**Which biaxial strain in the (0001) plane gives ZnS (wurtzite) the wanted minimum direct gap**

This entry records a search over biaxial strain in the (0001) plane for ZnS (wurtzite). The target is a minimum direct gap of 3.684 eV, within 0.010 eV, and each run is a GLLB-SC calculation in GPAW. The geometries come from an earlier relaxation with PBEsol. The available runs cover 0, +1, +2 and +3 % and nothing in between.

Starting at +3 %, I obtain 3.551 eV.

My first run used a setting at one end of the available range, and the value came out too low. That left only the settings on one side. I ran +1 % next, and it gave 3.817 eV.

The linear estimate from the last two points is +2.0 %. I take +2 % as the nearest available setting. It gives 3.684 eV.

This result meets the target within the tolerance, and three runs were enough.